# Candidates among crystals that contain ruthenium with a prescribed transverse speed of sound

Which of 9 crystals that contain ruthenium has a transverse speed of sound of 2.3 km/s, within 0.1 km/s? The transverse speed of sound is calculated for one candidate at a time, with SevenNet-0 in SevenNet.

The following table lists the candidates together with their mean nearest-neighbour distance, taken from earlier calculations.

```
candidate	structure	mean nearest-neighbour distance (Å)
VNiRu2Si2	Pmc2_1	2.4434
Ca3Ru2O7	I4/mmm	2.0810
Sr2NbRuO6	P4/mmm	2.1523
Al6Co2NiRu3	P-3m1	2.5269
BaRuO3	cubic perovskite	2.2020
TiIr2RuO8	Cmm2	1.9746
Al4Ni2IrRu	R-3m	2.5395
TiNb3Ru4	P4/mmm	2.7048
Ti2PdRuGe4	Pm	2.5799
```

For crystals that contain ruthenium, earlier results indicate that the transverse speed of sound mostly falls as the mean nearest-neighbour distance rises. Candidates were therefore chosen on this basis.

The first candidate is BaRuO3, and its transverse speed of sound comes out as 2.7 km/s.

A crystal with a larger mean nearest-neighbour distance is required, as the last value is too high. VNiRu2Si2, whose mean nearest-neighbour distance is 2.4434 Å, yields 2.3 km/s.

The target of 2.3 km/s is matched within the tolerance by this crystal, and the search was closed after two runs.